### Finding the biaxial strain in the (0001) plane that gives SnC (wurtzite) a target maximum zone-centre phonon frequency without LO shift

To find the biaxial strain in the (0001) plane at which SnC (wurtzite) has a maximum zone-centre phonon frequency without LO shift of 607.9 cm⁻¹ (within 1.0 cm⁻¹), I ran a series of PBE calculations in VASP. It should be said that the calculations are restricted to -0.75, 0, +0.75 and +1.5 %.

At 0 %, the calculation gives 614.0 cm⁻¹. That is too high, and a single run does not show which way to go, so the next run was at +1.5 %. It gave 601.8 cm⁻¹. Drawing a straight line through the two most recent points puts the target near +0.75 %, so the next run is at +0.75 %, the closest setting available, and it yields 607.8 cm⁻¹. This lies within the tolerance, so the search ends here.